Here we search 12 crystals of space group Pmm2 for a maximum zone-centre phonon frequency without LO shift of 166.2 cm⁻¹, allowing 20.0 cm⁻¹ either way. Every calculation is a MACE-MPA-0 run in MACE, made for one candidate before moving on. The table below gives the mean nearest-neighbour distance of each candidate, taken from earlier calculations.

| candidate | mean nearest-neighbour distance (Å) |
|---|---|
| Zr2HfNbO8 | 2.07 |
| CoNiRu | 2.47 |
| NbVCN | 2.15 |
| Zr2TiWSi4 | 2.60 |
| Cu6Ag6Sn3Sb | 2.79 |
| GaIn3SbN3 | 2.20 |
| YGaIn2As4 | 2.79 |
| Al4As3P | 2.43 |
| TaNbCN | 2.25 |
| Ba3Ti2SnO9 | 2.13 |
| FeNiCuPd | 2.58 |
| ZnCdFeNi | 2.61 |

Among crystals of space group Pmm2, a larger mean nearest-neighbour distance has mostly gone with a lower maximum zone-centre phonon frequency without LO shift in earlier results, and this guides which candidate to try.

1. For the first candidate, Ba3Ti2SnO9, we obtain a maximum zone-centre phonon frequency without LO shift of 673.0 cm⁻¹.
2. Since the value is too high, we choose Cu6Ag6Sn3Sb, with a larger mean nearest-neighbour distance of 2.79 Å, and obtain 162.2 cm⁻¹.

That matches the target of 166.2 cm⁻¹, so this crystal is the one sought.